### Tuning the band gap of MoSeS (P6_3mc) through the biaxial strain in the (0001) plane

In this section I look for the biaxial strain in the (0001) plane that brings the band gap of MoSeS (P6_3mc) to 1.18 eV, within 0.01 eV, with calculations done in GPAW 26.7.0 at the HSE06@PBE level. These calculations start from crystal structures which had been relaxed with rev-vdW-DF2 beforehand. Only the settings -1, 0, +1 and +2 % were available for the runs.

A first run was made at 0 % and gave 1.23 eV. This value is higher than the target, and to find out which way to go a second run was made at +1 %, which gives 1.20 eV.

A linear estimate from the last two runs puts the target near +1.7 %, so I chose the nearest available setting, +2 %, where the result is 1.18 eV. That is within the tolerance, so this run concluded the search.